This search looked for the share of N replaced by As at which GaIn3N4 (Pm) had a mean nearest-neighbour distance of 2.487 Å, within 0.020 Å. All runs used PBEsol in VASP. Only the settings 0, 25, 50, 87.5 and 100 % were accessible to the calculations.

A first run was made at 87.5 %. It gave 2.450 Å. Because the value was too low and one run could not tell the direction, the next run was placed at 100 %. It gave 2.553 Å. The results for 87.5 % and 100 % lay on opposite sides of 2.487 Å, and these two settings are next to each other in the list, so no further setting was left to try. Neither result was within the tolerance. The closest was 87.5 %, giving 2.450 Å, and a straight-line estimate between them came to about 92 %.